Calculations with PBE in Quantum ESPRESSO 7.5 are used to determine the thickness of a film with (0001) faces at which AlN (P6_3/mmc) has a minimum direct gap of 3.44 eV, within 0.02 eV. Calculations are available only at 6.3, 8.4, 10.5 and 12.6 Å, so the question can be answered only for these settings.

A first calculation is made at 8.4 Å and gives 3.60 eV.

The value is too high. Since one run alone does not indicate the direction, a second calculation follows at 10.5 Å, yielding 3.45 eV.

In total two runs were needed, as this result falls within the tolerance.